Which of 10 films with (010) faces had an ionisation energy of 5.823 eV, within 0.070 eV? We calculated one candidate after another with PBEsol in VASP 6.6.1.

Each candidate's band gap, taken from earlier calculations, is given in the table.

```
candidate       crystal structure    film  band gap (eV)
Si2GeSnC2(010)                 Cm   3.4 Å          1.299
AlGa2N3(010)                 Immm   8.3 Å          0.915
AlGaInP3(010)                Imm2   7.9 Å          1.135
BaSrI2F2(010)              P2_1/m   4.6 Å          4.454
Zn2CdHgS4(010)                 Cm   9.9 Å          1.593
BaSnS2(010)                P2_1/c  18.0 Å          1.671
PbSnS2(010)                  Amm2  10.2 Å          0.832
BaSeO3(010)                P2_1/m   5.6 Å          4.426
Ga4Sb2AsP(010)                 Cm   4.1 Å          1.264
In3SbAsP(010)                Imm2   4.4 Å          0.966
```

We relied on a trend seen earlier for films with (010) faces, where those with a larger band gap mostly also had a higher ionisation energy. The first candidate was AlGaInP3(010), with an ionisation energy of 5.375 eV. Too low: the next choice was Zn2CdHgS4(010), whose band gap was larger at 1.593 eV. The result was 5.864 eV. This was the crystal being looked for, and the search ended there.